Target density for PtTe (R-3m): scan of biaxial strain in the (0001) plane

Calculations with PBE+D3(BJ) in VASP 6.6.1 determine the biaxial strain in the (0001) plane that brings the density of PtTe (R-3m) to 11.97 g/cm³ within 0.02 g/cm³. Runs are possible only at -1, 0, +1 and +2 %.

The first run, at 0 %, gives 12.01 g/cm³. Current value: too high. Because stretching a crystal usually lowers its density, the search moves to +1 % and obtains 11.92 g/cm³. Search ended without a match. Results for the adjacent settings 0 % and +1 % enclose 11.97 g/cm³ but are outside tolerance. 0 % comes closest with 12.01 g/cm³, and a straight line between the two crosses the target near +0.4 %.